The aim is to find the strain along [001] under uniaxial stress that brings the minimum direct gap of GeSe (Pnma) to 0.96 eV, within 0.01 eV. This is done by a sequence of calculations with G0W0@PBEsol in VASP. Relaxation of the crystal structures had been carried out with rev-vdW-DF2 before the present calculations were made. The settings open to calculation are restricted to -4.5, -3, -1.5 and 0 %.

The starting point is -1.5 %, for which 1.06 eV is found.

This value is too high. Since a single run does not show in which direction to proceed, a second run is made at -4.5 %. It gives 0.90 eV.

A linear estimate from the last two runs places the target at about -3.4 %. The run is therefore made at -3 %, the nearest available setting, and yields 0.96 eV.

The tolerance is thereby met, and no further runs are needed.